**Biaxial strain in the (001) plane as a control on the volume per atom of CdCu2SnO4 (C2/m)**

This section traces a search for the biaxial strain in the (001) plane at which the volume per atom of CdCu2SnO4 (C2/m) equals 14.60 Å³, within 0.03 Å³, based on MACE-MPA-0+D3(BJ) calculations performed in MACE 0.3.16. It should be kept in mind that the calculations were restricted to -2, -1, 0, +1 and +2 %.

Starting at 0 %, the result is 14.32 Å³. The current value is too low, and the physics offers a clear guide here: stretching a crystal usually gives it more volume. Following this, the search turns to +1 %, where the value is 14.46 Å³. A straight line through the last two runs reaches the target at about +2.0 %. The nearest available setting is +2 %, which gives 14.59 Å³. The value falls within the tolerance, and the search stops here, having used three runs.